We look for the biaxial strain in the (100) plane that brings the band gap of Ga2In2Te3Se (Fmm2) to 0.25 eV (tolerance 0.03 eV), using r2SCAN in GPAW. Runs are possible only at -1.5, 0, +1.5 and +3 %.

A run at 0 % opens the search with 0.44 eV.

The value is too high. To learn which way it moves, we run at +3 % as well and obtain 0.77 eV.

By a straight line through the two latest runs, the target falls at about -1.7 %. The closest setting, -1.5 %, yields 0.25 eV.

The setting -1.5 % meets the target with 0.25 eV.